# Adjusting the pressure to set the lattice parameter c of MgZnBrN (R3m)

For MgZnBrN (R3m), we search for the pressure that brings the lattice parameter c to 18.17 Å within 0.01 Å. Each run is a PBE+D3(BJ) calculation in Quantum ESPRESSO. Keep in mind that calculations can be run only at 0, 0.5, 1 and 1.5 GPa, so the answer has to be one of these settings.

Our starting point is 0 GPa, which gives 18.28 Å. The result so far is too high, and pressure usually shortens the lattice parameters. On that basis the search continues with 1 GPa, which returns 18.17 Å. This is within the tolerance, so the search ends here.